We search for the biaxial strain in the plane normal to [111] that brings the volume per atom of HgSe (zinc blende) to 29.41 Å³ within 0.06 Å³, using PBEsol in the unnamed plane-wave code. We can run calculations only at -2.5, -1.25, -0.83, 0, +0.42, +1.67, +2.08 and +2.5 %.

The search begins at +0.42 %, which gives 28.97 Å³. The current result is too low, and stretching a crystal usually gives it more volume. The search therefore tries +2.5 % next and obtains 29.64 Å³. A straight line through the last two runs reaches the target at about +1.79 %. The nearest available setting is +1.67 %, which gives 29.37 Å³. This lies within the tolerance around the target of 29.41 Å³, so the search stops after three runs.